Which of the crystals that contain copper reaches a given volume per atom

Which of 11 crystals that contain copper has a volume per atom of 11.988 Å³, within 0.200 Å³? This is answered by calculating the volume per atom of one candidate at a time, with SevenNet-0 in SevenNet 0.13.0.

The following table shows the mean atomic mass of all candidates, known in advance.

| candidate | structure | mean atomic mass (u) |
|---|---|---|
| MnCu2GeTe4 | I-42m | 96 |
| Ce2Ni5Cu5 | Amm2 | 74 |
| CuAg2Sn | P3m1 | 99 |
| Al2CuIr | P6_3mc | 77 |
| Mg3Cu5O8 | Pm | 32 |
| CuAu3 | Cu3Au type | 164 |
| AlCu | Pmma | 45 |
| Cu5Pt3 | P-6m2 | 113 |
| InCuF4 | Cmmm | 42 |
| CuPtMo2 | Pmm2 | 113 |
| Ca3Cu2HgO6 | P2/m | 45 |

Earlier results for crystals that contain copper show that those with a higher mean atomic mass mostly have a larger volume per atom. This guides the choice of candidates.

First, MnCu2GeTe4 is calculated. Its volume per atom is 28.357 Å³. The last result is too high, so a crystal with a lower mean atomic mass is next: Mg3Cu5O8, whose mean atomic mass is 32 u. It gives 11.882 Å³. With this result the search is complete. It took two runs in total.